The aim is to find, among 14 crystals that contain vanadium, a crystal with a density of 7.0 g/cm³, to within 0.3 g/cm³. Each candidate is calculated in turn with PET-OMat-S in UPET.

Below, I list the known mean atomic mass of every candidate.

| candidate | mean atomic mass (u) |
|---|---|
| TiVWN3 (Imm2) | 54.11 |
| TiVNiGe (Pmn2_1) | 57.53 |
| TaVO5 (P2_1/m) | 44.56 |
| VInAsN (R3m) | 63.67 |
| V2Zn5In (C222) | 67.95 |
| Zr2VIr3Si3 (Amm2) | 99.37 |
| TiNbVN3 (P-6m2) | 38.96 |
| Ti2VSi5Ge (I4mm) | 39.97 |
| Li2NbVO6 (Fm-3m) | 25.37 |
| Nb2V2Si4As3P (I4mm) | 54.65 |
| VW2N3 (Amm2) | 76.77 |
| Hf2V (P-3m1) | 135.97 |
| NbVCrN3 (P-6) | 39.64 |
| V2CoIrSi8 (R3m) | 48.14 |

Within crystals that contain vanadium, earlier results link a higher mean atomic mass to a higher density in most cases. I let this steer the search.

I start with VInAsN, which gives 5.9 g/cm³. Below the target, so the next candidate should have a higher mean atomic mass. VW2N3, at 76.77 u, gives 13.0 g/cm³. Fitting a straight line to the last two results gives a mean atomic mass of about 65.70 u. The nearest candidate left is V2Zn5In, at 67.95 u, which gives 7.1 g/cm³. This crystal fits the requirement. Search complete.